## Searching crystals of space group Cmcm for a wanted band gap

Our question: which of 8 crystals of space group Cmcm has a band gap of 0.865 eV, within 0.090 eV? We calculate the band gap for one candidate at a time, with rev-vdW-DF2 in CP2K.

Before we start, here is the formation energy of each candidate, taken from earlier calculations.

```json
[
  {"candidate": "YRe2SiC", "formation energy (eV/atom)": -0.4600},
  {"candidate": "WMo3S8", "formation energy (eV/atom)": -1.0906},
  {"candidate": "CsAg2Cl3", "formation energy (eV/atom)": -1.1033},
  {"candidate": "YRe2GeC", "formation energy (eV/atom)": -0.2496},
  {"candidate": "BaSe3", "formation energy (eV/atom)": -1.0122},
  {"candidate": "CsLi2Cl3", "formation energy (eV/atom)": -2.0585},
  {"candidate": "CsCu2Cl3", "formation energy (eV/atom)": -1.0899},
  {"candidate": "Ba4BiAs", "formation energy (eV/atom)": -0.8370}
]
```

For crystals of space group Cmcm, past results show a trend. When the formation energy is higher, the band gap is mostly smaller. We let this guide the search. First up: CsAg2Cl3. We get a band gap of 2.227 eV. Too high, so the next pick has a higher formation energy. That is Ba4BiAs, at -0.8370 eV/atom, and it comes out at 0.000 eV. Draw a straight line through the last two results. It puts the target at a formation energy of about -0.9404 eV/atom. Of the candidates left, BaSe3 comes nearest, at -1.0122 eV/atom. It gives 0.000 eV. With the result below the target, the search moved to WMo3S8, whose formation energy is lower at -1.0906 eV/atom, and obtained 0.841 eV. So this is the crystal that matches the target of 0.865 eV. The search ends.